# How the mean nearest-neighbour distance of RuTe2 (Pnnm) depends on thickness of a film with (100) faces

I ran PBE in GPAW to find the thickness of a film with (100) faces at which RuTe2 (Pnnm) reaches a mean nearest-neighbour distance of 2.5856 Å. The tolerance was 0.0020 Å. I can only run it at 5.3, 8, 10.7 and 13.4 Å.

At 13.4 Å, the first result is 2.5976 Å.

Since the first run already used a setting at the end of the range, there was nowhere to go but back. Its value had been too high. I moved to 10.7 Å. That run gives 2.5862 Å.

This is close enough to 2.5856 Å. The search ends after two runs.